**Search for a density target among crystals of three elements**

The task is to find, among 13 crystals of three elements, one with a density within 0.3 g/cm³ of 4.2 g/cm³. Each candidate requires a separate r2SCAN+rVV10 calculation in the unnamed plane-wave code. The following table gives the known mean atomic mass of all candidates.

| candidate | structure | mean atomic mass (u) |
|---|---|---|
| Pb4Bi2O | I4/mmm | 180.39 |
| MgWO4 | P2/c | 45.36 |
| InAu2Pd | I-4m2 | 153.79 |
| Cu2SiS3 | Cmc2_1 | 41.89 |
| ZrPtGe2 | P4/nmm | 107.89 |
| NiAuF6 | R-3 | 46.21 |
| Ni5AuSn6 | R-3 | 100.22 |
| CrIn2F4 | I4/mmm | 51.09 |
| As4Te3S3 | R3m | 77.87 |
| HfNbO4 | Pmmn | 55.90 |
| LiGaS2 | I-42d | 35.20 |
| Al2GaAs3 | Cmc2_1 | 58.08 |
| Ge2SeS | R-3m | 64.07 |

In earlier results for crystals of three elements, the density mostly rises with the mean atomic mass: a higher mean atomic mass goes with a higher density. The candidates are chosen accordingly.

Starting with Ge2SeS, the calculated density is 5.2 g/cm³.

The result exceeds the target. The next candidate has a lower mean atomic mass: NiAuF6 (46.21 u), giving 6.4 g/cm³.

Deviation: the result for NiAuF6 lies further from the target, although its mean atomic mass suggested otherwise. The mean atomic mass is not decisive by itself. The search is continued. Since the value lies above the target, LiGaS2 is chosen for its lower mean atomic mass of 35.20 u. It yields 3.0 g/cm³.

From a straight line through the two latest results, the mean atomic mass sought is about 39.09 u, so Cu2SiS3, whose mean atomic mass of 41.89 u is nearest among those remaining, is calculated next. It gives 4.0 g/cm³.

The tolerance is met, and this crystal is the one looked for. The search took four runs.